The question here is simple: which biaxial strain in the (10-10) plane gives FeCo2 (R3m) a strain normal to the plane of -1.0 %, to within 0.2 %? We answer it step by step with PBEsol calculations in VASP. We are limited to a fixed set of settings here, namely -3, -1.5, +1.5 and +3 %, so no other values can be chosen.

The first run, at -3 %, gives 2.5 %.

So far the value is too high. Since a crystal that is stretched in a plane usually gets thinner across it, the next setting to try is +1.5 %, which gives -1.1 %. This is within the tolerance, so the search ends here.